Calculations with PET-OMAD-S in UPET were used to determine the biaxial strain in the (0001) plane for which Li2TaNbO6 (R3) reaches a mean nearest-neighbour distance of 1.947 Å, within 0.002 Å. Calculations are available only at -2.4, -1.2, 0, +1.2 and +2.4 %, so the answer is limited to these settings.

Starting at +1.2 %, we obtain 1.940 Å.

The value so far is too low, and since stretching a crystal usually moves its atoms apart, the next run moved to +2.4 %, which gave 1.951 Å. The search ends without a match. The settings +1.2 % and +2.4 % are neighbours, and the target of 1.947 Å falls between their results, yet both miss the tolerance. The closest result, 1.951 Å, comes from +2.4 %. Interpolating linearly between the two suggests about +2.0 %.